## Screening of crystals of space group R3 by effective electron mass

An effective electron mass of 0.16 mₑ, within 0.01 mₑ, was sought among 11 crystals of space group R3 by calculating one candidate at a time with PBE+D3(BJ) in CP2K 2026.2. Before the present calculations, all structures had been relaxed using PBEsol.

Earlier calculations have provided the band gap for each candidate. These values are given below.

| candidate | band gap (eV) |
|---|---|
| Ba3Al3SiGe2H3 | 0.67 |
| Zn2SiSnO6 | 2.33 |
| AlGa2InO6 | 2.63 |
| Ga2InP3 | 0.96 |
| Si5SnC6 | 2.56 |
| Ga2InN3 | 0.86 |
| Al3InO6 | 3.69 |
| Al2GaInO6 | 3.09 |
| ZnCd5S6 | 1.30 |
| Si3Ge3N8 | 2.98 |
| Al3GaO6 | 4.79 |

In the search, use was made of the tendency, seen in earlier results for crystals of space group R3, of a larger band gap to go mostly with a larger effective electron mass. For Al3GaO6, the first candidate, the calculation gave 0.38 mₑ. A crystal with a smaller band gap was needed after this high value, and Zn2SiSnO6, at 2.33 eV, was calculated, giving 0.25 mₑ. This result is too high, so a candidate with a smaller band gap was taken next: ZnCd5S6, with a band gap of 1.30 eV. It gave 0.14 mₑ. A band gap between 1.30 eV and 2.33 eV was indicated for the wanted crystal by the results obtained so far and by the rule that guided the search. No remaining candidate has a band gap within that range, and the search was concluded with no crystal found after three runs. The closest value among the crystals examined was 0.14 mₑ, for ZnCd5S6.